**CdTe (zinc blende): adjusting thickness of a film with (110) faces to reach a chosen minimum direct gap**

Using r2SCAN in the unnamed code, we look for the thickness of a film with (110) faces at which the minimum direct gap of CdTe (zinc blende) comes to 1.723 eV, with a tolerance of 0.010 eV. The crystal structures come from an earlier relaxation with PBEsol. Only the settings 6.9, 9.2, 11.5 and 13.8 Å are open to us for calculations.

We start at 6.9 Å and obtain 1.956 eV.

I start at one end of the range, and the result is too high. This leaves settings on one side only. With 11.5 Å, the value becomes 1.797 eV.

We are moving the right way but have not yet reached the target, so we continue to 13.8 Å and obtain 1.724 eV.

This result, 1.724 eV at 13.8 Å, lies close enough to 1.723 eV, and we stop after three runs.

Here are all the runs described above, listed from first to last:

```
thickness (Å),minimum direct gap (eV)
6.9,1.956
11.5,1.797
13.8,1.724
```